The search covers 14 crystals with the Heusler structure for a lattice parameter a of 6.5328 Å ± 0.0500 Å. Each candidate is calculated separately with PBEsol in VASP. The candidates, with their known mean atomic mass:

| candidate | mean atomic mass (u) |
|---|---|
| Lu2MgGa | 111 |
| ZrRu2Sn | 103 |
| ScAlNi2 | 47 |
| Y2ZnCu | 77 |
| Zn2NiAu | 97 |
| MnAu2Sn | 142 |
| AgRu2W | 123 |
| Y2ZnHg | 111 |
| V2WMo | 95 |
| FeNi2Sb | 74 |
| MnGaFe2 | 59 |
| Y2TlAg | 123 |
| InAg2Ge | 101 |
| YCu2Sn | 84 |

The choice is guided by earlier results for crystals with the Heusler structure: where the mean atomic mass is higher, the lattice parameter a is mostly larger as well. Y2ZnHg is calculated first and gives 7.2075 Å. The value is too high. YCu2Sn, whose mean atomic mass is lower at 84 u, gives 6.5369 Å. This is close enough to 6.5328 Å. The crystal sought has been found after two runs.